## Finding the thickness of a film with (10-10) faces at which AlP (wurtzite) reaches a given mean nearest-neighbour distance

Our task is to locate the thickness of a film with (10-10) faces that brings the mean nearest-neighbour distance of AlP (wurtzite) to 2.325 Å, within 0.002 Å, by means of PET-OMAD-S+D3(BJ) calculations in UPET 0.3.1. Only the settings 6.6, 10, 13.3 and 16.6 Å may be used for runs. Intermediate values are not accessible.

A first calculation at 6.6 Å gives a value of 2.293 Å. The first run was placed at one end of the range of settings, and its result came out too low. Only settings on one side are left to try, so the search moves to 10 Å, which gives 2.310 Å.

The last step went in the right direction but not far enough, so we go further, to 16.6 Å. This gives 2.325 Å. The result is within the tolerance, so the target of 2.325 Å is met and no further runs are needed.